The question is at which share of Se replaced by Te the density of MgZnSe2 (R3m) reaches 4.450 g/cm³, within 0.020 g/cm³. Calculations with PBEsol in the unnamed plane-wave code answer it. Only the settings 0, 25, 50, 75 and 100 % are available for runs.

A first run at 75 % gives 4.591 g/cm³. The value is too high. A single run cannot show the direction. So a second run is made at 100 %, giving 4.680 g/cm³. By a straight line through the last two points, the target lies near 35 %. 25 % is the nearest setting available. It yields 4.388 g/cm³. The last two results define a straight line. It meets the target near 41 %. The next run is at 50 %, the nearest available setting, and gives 4.497 g/cm³. Between 25 % and 50 % there is no further setting. Their results enclose the target of 4.450 g/cm³. Each result is outside the tolerance. The nearest is 50 %. It gives 4.497 g/cm³. The target would be reached at about 39 % on a straight line.